# Finding the biaxial strain in the (0001) plane that gives W3Mo5N8 (P3m1) a target density

Here we search for the biaxial strain in the (0001) plane that brings the density of W3Mo5N8 (P3m1) to 11.171 g/cm³ within 0.020 g/cm³, using PBE in VASP. Our choice is restricted to 0, +1, +2 and +3 %, because these are the only settings at which a run can be done.

The starting run at 0 % comes out at 11.623 g/cm³. The value so far is too high. Since stretching a crystal usually lowers its density, the next run uses +2 %, which gives 11.311 g/cm³. A linear estimate from the last two runs puts the target near +2.9 %. We run at +3 %, the closest available setting, and get 11.165 g/cm³. That is within the tolerance, and the search ends here.